Choosing from films with (001) faces that contain platinum by surface energy

To find which of 11 films with (001) faces that contain platinum comes within 0.060 J/m² of a surface energy of 1.301 J/m², I ran MEAM in LAMMPS for one candidate at a time.

The mean nearest-neighbour distance for each candidate, from earlier calculations:

```
candidate,crystal structure,film,mean nearest-neighbour distance (Å)
Pt(001),fcc,3.9 Å,2.7037
AlPt(001),P2_13,7.4 Å,2.4649
CoPt(001),P2/m,12.9 Å,2.6014
Pt2Mo(001),Immm,16.7 Å,2.7109
PtMo(001),Pmma,4.9 Å,2.7241
Cu4Pt(001),Immm,19.7 Å,2.5385
NiPt3(001),C2/c,8.9 Å,2.6524
Ni3Pt(001),C2/c,7.3 Å,2.4889
Ni2Pt(001),P2/m,6.3 Å,2.5065
Cu2Pt(001),I4/mmm,19.6 Å,2.5774
VPt2(001),Immm,16.8 Å,2.6890
```

Earlier results for films with (001) faces that contain platinum show that those with a larger mean nearest-neighbour distance mostly have a higher surface energy. I used this to choose the candidates.

For Pt2Mo(001), the first candidate, the result is 2.653 J/m². Above the target. Ni3Pt(001) has a smaller mean nearest-neighbour distance, 2.4889 Å, and gives 1.924 J/m². Since the value is too high, the next choice is AlPt(001), whose mean nearest-neighbour distance is smaller at 2.4649 Å. The result is 1.262 J/m². That meets the target of 1.301 J/m², and the search stops after three runs.